Candidates from a set of 11 films with (001) faces are calculated in turn, with PBEsol in VASP, until one has a surface energy within 0.08 J/m² of 2.22 J/m².

For each candidate, the mean nearest-neighbour distance is already available from previous calculations.

```
candidate      crystal structure    film  mean nearest-neighbour distance (Å)
KNa2SbS4(001)              I-42m   3.9 Å                                2.585
Cu(001)                      fcc   8.9 Å                                2.493
Ni2Cu2Ru(001)               C2/m  12.2 Å                                2.462
LaSb(001)              rock salt   9.7 Å                                3.183
MgCuAs(001)               P4/nmm   6.2 Å                                2.640
SiGeO4(001)              P-42_1m  16.8 Å                                1.797
TaNO(001)                 P2_1/c   7.7 Å                                1.954
AlAu2(001)                I4/mmm  13.1 Å                                2.715
ZnSnSb2(001)               P-4m2   4.7 Å                                2.881
NiPdSi2(001)              P2_1/m   5.8 Å                                2.303
CuAgSn(001)               I4/mmm  18.9 Å                                2.698
```

Previous results for films with (001) faces relate the two properties. Those with a larger mean nearest-neighbour distance mostly have a lower surface energy, and this directs the choice.

Starting with ZnSnSb2(001), the result is 0.23 J/m². To raise the value, a candidate with a smaller mean nearest-neighbour distance is taken: TaNO(001), at 1.954 Å. The result is 1.87 J/m². The result falls short of the target. The next candidate should have a smaller mean nearest-neighbour distance, and SiGeO4(001), at 1.797 Å, is chosen. It yields 2.60 J/m². The search ends without a match. From the results so far and the rule guiding the search, the wanted crystal should have a mean nearest-neighbour distance between 1.797 Å and 1.954 Å. None of the untried candidates falls in that interval. The closest result was that of TaNO(001), at 1.87 J/m².